## Which of the films with (11-20) faces reaches the wanted electron affinity

Among 12 films with (11-20) faces, the one with an electron affinity of 3.724 eV, within 0.090 eV, was sought by calculating one candidate after another with PBEsol in VASP 6.6.1. The calculations start from structures that had already been relaxed with PBE.

For each candidate, the band gap is already known from previous calculations and is shown below.

```
candidate         crystal structure                    film  band gap (eV)
LiNbO3(11-20)                   R3c                  10.4 Å           3.11
KScTeS(11-20)                   R3m                   4.1 Å           2.10
ZnSnAsP(11-20)                  R3m                   4.1 Å           1.11
CdHgSeS(11-20)                    –   9 Å, S at the surface           1.10
BaSr2PbO4(11-20)                  –  8 Å, Pb at the surface           2.62
GaInSbAs(11-20)                P3m1                   8.7 Å           0.94
BaCd2TeC(11-20)                P3m1                   4.4 Å           0.69
Na3ICl2(11-20)                P-3m1                   8.5 Å           3.36
InAlSb2(11-20)                 P3m1                   6.8 Å           0.51
AlInAsP(11-20)                  R3m                  10.3 Å           0.88
B2PN(11-20)                    P3m1                   8.7 Å           0.78
Si3Ge(11-20)                   P3m1        11.7 Å, H-capped           1.05
```

Since earlier results for films with (11-20) faces mostly pair a larger band gap with a smaller electron affinity, candidates were chosen with this in mind.

For CdHgSeS(11-20), the first candidate, the calculated electron affinity is 4.670 eV. Since the result lies above the target, the next candidate has a larger band gap. It is KScTeS(11-20), at 2.10 eV, and it gives 2.976 eV. As the result falls short of the target, ZnSnAsP(11-20), with a smaller band gap of 1.11 eV, is calculated next and gives 4.242 eV. Taken together, the results so far and the rule guiding the search place the sought crystal at a band gap between 1.11 eV and 2.10 eV. None of the untried candidates falls in that interval, so the search ends here without a match. The nearest result was that of ZnSnAsP(11-20), at 4.242 eV.